### Screening crystals that contain cadmium for a given Debye temperature

We have 9 crystals that contain cadmium and want one with a Debye temperature of 366 K, give or take 10 K. The Debye temperature is calculated with MACE-MPA-0, using MACE, for one crystal at a time.

From earlier calculations we already know the mean nearest-neighbour distance of every candidate. These values are collected in the following table.

| candidate | mean nearest-neighbour distance (Å) |
|---|---|
| CdCu2SnSe2S2 (Fmm2) | 2.409 |
| MgZn4CdO6 (P3m1) | 2.015 |
| CdSnO3 (R32) | 2.133 |
| MgZn4Cd3O8 (P3m1) | 2.030 |
| CdSnO3 (R3c) | 2.106 |
| MgZnCd2Se2S2 (P3m1) | 2.492 |
| CdZnS2 (I-42d) | 2.416 |
| Cd2AsI (R-3m) | 2.928 |
| Mg2CdPb (Pmm2) | 3.139 |

Among crystals that contain cadmium, a larger mean nearest-neighbour distance has mostly gone with a lower Debye temperature in earlier results. This tells us where to look first. We start with Mg2CdPb. Its Debye temperature is 129 K. Since we are below the target, we move to a smaller mean nearest-neighbour distance. The candidate is CdCu2SnSe2S2 (2.409 Å), and it gives 224 K. The result is below the target, so the next candidate should have a smaller mean nearest-neighbour distance. We take MgZn4CdO6, whose mean nearest-neighbour distance is 2.015 Å, and get 363 K. This crystal is the one we were looking for, since its result lies within the tolerance of the target.